Question: which of these 11 crystals that contain arsenic reaches a Young's modulus of 57 GPa, within 3 GPa? We answer it with PBE in SIESTA 5.4.2, one candidate per run. Earlier calculations provide one more number per candidate, the volume per atom. See the table.

| candidate | volume per atom (Å³) |
|---|---|
| CdPbAs2 (P-4m2) | 31.150 |
| CaMn2AsP (P3m1) | 19.699 |
| Mg3GaAs (Pm-3m) | 25.741 |
| Al3AsP2 (P3m1) | 21.951 |
| Ga3InSb2As2 (Amm2) | 28.868 |
| PdAs2 (Pa-3) | 19.185 |
| Li2AsPSe4 (P1) | 22.574 |
| SrCaAsBr (P4/mmm) | 30.079 |
| TiAs (rock salt) | 17.759 |
| AlIn2AsP2 (P3m1) | 25.865 |
| AlGa2AsP2 (P3m1) | 22.200 |

Which candidate comes next? For crystals that contain arsenic, earlier results help. A larger volume per atom there mostly means a lower Young's modulus. The first candidate is TiAs. The calculation gives 156 GPa. The result is too high, so we go to a larger volume per atom. The next candidate is Ga3InSb2As2 (volume per atom 28.868 Å³). We get 73 GPa. A straight line through the last two results reaches the target at a volume per atom of about 31.009 Å³. The nearest remaining candidate is CdPbAs2, with 31.150 Å³. We get 44 GPa. We draw a straight line through the last two results. It points to a volume per atom of about 30.127 Å³. The closest remaining crystal is SrCaAsBr (30.079 Å³). Its result is 57 GPa. This is the crystal we were looking for.